At what biaxial strain in the (10-10) plane does the maximum zone-centre phonon frequency without LO shift of Ru (hcp) reach 193.3 cm⁻¹, within 6.0 cm⁻¹? We answer this with GFN1-xTB calculations in tblite. Pick from -3, -1.5, 0, +1.5 and +3 %. Those are the only settings we can run.

The first try is at +1.5 %, and it gives 158.9 cm⁻¹. That is too low. One run does not tell us which way to go, so we try a second setting, 0 %. It gives 196.6 cm⁻¹. The search ends here, after two runs, since this result meets the target within the tolerance. An interpolation between the runs puts exactly 193.3 cm⁻¹ at roughly +0.13 %.